Task: find the share of O replaced by S that brings the formation energy of CaZnO2 (Pmmn) to -1.82 eV/atom. The result may deviate by 0.04 eV/atom. We compute with PBEsol in Quantum ESPRESSO 7.5. We can run the calculation at 0, 25, 50, 75 and 100 %, and at no other setting.

The first run is at 0 %. It gives -2.19 eV/atom. An extreme setting was tried first. The value there is too low. Only one direction is left open. Setting 50 % is run next. It yields -1.57 eV/atom. From the last two runs, a straight line gives about 30 %. We take 25 %, the nearest setting. It returns -1.81 eV/atom. That lies within the tolerance. The search took three runs.